### Finding the biaxial strain in the (11-20) plane that gives Zn (hcp) a target maximum zone-centre phonon frequency without LO shift

At what biaxial strain in the (11-20) plane does Zn (hcp) reach a maximum zone-centre phonon frequency without LO shift of 140.60 cm⁻¹, to within 0.90 cm⁻¹? Calculations with PBEsol in GPAW 26.7.0 can settle this. The choice is limited to 0, +0.75, +1.5 and +2.25 %, so any answer has to be one of those.

The run at +1.5 % is the starting point, and it yields 146.57 cm⁻¹. Too high, but a single run doesn't show the trend. A second run at 0 % gives 158.99 cm⁻¹. A straight line through the last two runs reaches the target at about +2.22 %. The nearest available setting is +2.25 %, which gives 140.90 cm⁻¹. That is within the tolerance, so the search stops here.

For reference, here are all the runs described above, in the order they were made:

| strain (%) | max. phonon at Γ, no LO shift (cm⁻¹) |
|---|---|
| 1.5 | 146.57 |
| 0 | 158.99 |
| 2.25 | 140.90 |